The aim was to find the pressure at which the shortest interatomic distance of Ru (hcp) came to 2.624 Å, within 0.003 Å. The runs used PBEsol in the unnamed plane-wave code. Only a fixed set of settings was available for the simulations: -2, -1, 0, 3, 7, 15, 30, 50, 75 and 100 GPa.

The initial run was made at 0 GPa and gave 2.631 Å.
The value so far was too high. Since pressure usually brings the atoms closer together, the next run used 15 GPa, which gave 2.598 Å.
A straight line through the last two runs reached the target at about 3.2 GPa. The nearest available setting was 3 GPa, which gave 2.624 Å.
This result fell within the tolerance, so no further runs were needed. In all, the search took three runs.